## A prescribed lattice parameter a for AlRu (CsCl type) and the share of Al replaced by Nb required to reach it

For AlRu (CsCl type), the share of Al replaced by Nb is sought at which the lattice parameter a amounts to 3.004 Å, with a tolerance of 0.002 Å. Calculations with rev-vdW-DF2 in CP2K 2026.2 serve to find it. The settings open to calculation are restricted to 0, 6.25, 12.5 and 25 %.

A value of 3.026 Å results from the first run, at 12.5 %. Because the value is too high and the direction of the required change is not yet known, a second calculation is performed at 25 %. The result is 3.049 Å.

A linear estimate from the last two runs places the target at about 0.5 %. The run is therefore made at 0 %, the nearest available setting, and yields 3.003 Å. Since this falls within the tolerance, the search is complete, three runs having been made.